The task is to find the biaxial strain in the (001) plane at which FeCoNiPt (Pmmm) has a density of 12.594 g/cm³, within 0.020 g/cm³. The calculations use SevenNet-l3i5 in SevenNet. Results can be obtained at -1.6, -0.8, 0, +0.8 and +1.6 % only.

The first run is at 0 % and gives 12.482 g/cm³. So far the value is too low. It is known that stretching a crystal usually lowers its density. This points to -1.6 % as the next setting. The result is 12.700 g/cm³. A straight line through the last two runs reaches the target near -0.82 %. The nearest available setting is -0.8 %, which gives 12.588 g/cm³. This lies within the tolerance. The search ends after three runs.